At which biaxial strain in the (001) plane does the mean nearest-neighbour distance of Ag3Pt (Cu3Au type) reach 2.8143 Å, within 0.0005 Å? Calculations with EAM in LAMMPS 22 Jul 2025 answer the question. Calculations are available only at 0, +0.75, +1.5 and +2.25 %.

At 0 %, the first calculation gives 2.8243 Å. At the first setting, which lies at the edge of the range, the value was too high. The search continues on the only side left, with +1.5 %, and the result is 2.8170 Å. On a straight line through the last two runs, the target falls at roughly +2.05 %. The next run is therefore at +2.25 %, which gives 2.8143 Å. Since the value is now within the tolerance, no further runs are needed. The search took three runs in all.